Calculations with revPBE in FLEUR MaX-R8.1 are used to determine the biaxial strain in its plane at which GeBi2Te4 (single layer) has a minimum direct gap of 0.64 eV, to within 0.01 eV. Structural relaxation had been carried out beforehand with PBEsol, and these structures were used without change. It should be kept in mind that the calculations were restricted to -1.6, -0.8, 0, +0.8 and +1.6 %.

A first calculation at -0.8 % gives a value of 0.75 eV.

This is too high, and a single run does not show which way to go, so a second run is made at +0.8 %. It gives 0.64 eV. That result is close enough to the target, so no further runs are needed. In total the search took two runs.